Selecting by shear modulus among crystals that contain cadmium

In this section I look among 12 crystals that contain cadmium for one whose shear modulus is 6.84 GPa, to within 0.90 GPa. Each candidate was calculated in turn with MACE-MPA-0, using MACE 0.3.16.

I begin with the formation energy of the candidates, known from earlier calculations and given in the table below.

```
candidate          formation energy (eV/atom)
CdCo2Hg (Heusler)                        0.45
In2Cd3Pt3 (Pmm2)                        −0.20
GaCd2AgS4 (I-42m)                       −0.59
TaCd2SbAs4 (Pmm2)                        0.04
MgZn4Cd3O8 (Pm)                         −1.53
Zn2Cd2HgTe5 (Cm)                        −0.42
CdCoSe2 (Cm)                            −0.21
HfCdB2O6 (R-3)                          −2.69
Zn2CdO3 (P3m1)                          −1.39
Zn2CdHgS4 (Cm)                          −0.57
Sr2CdOsO6 (Fm-3m)                       −1.93
Cd2SeSO8 (Pm)                           −1.28
```

To choose among the candidates, I rely on a trend seen in earlier results for crystals that contain cadmium: where the formation energy is higher, the shear modulus is mostly lower.

A first calculation, for MgZn4Cd3O8, gives 28.62 GPa.

This is too high, so I turned to a crystal with a higher formation energy: TaCd2SbAs4, whose formation energy is 0.04 eV/atom. It gives 7.32 GPa.

This is the crystal I was looking for, so the search ends here, after two runs.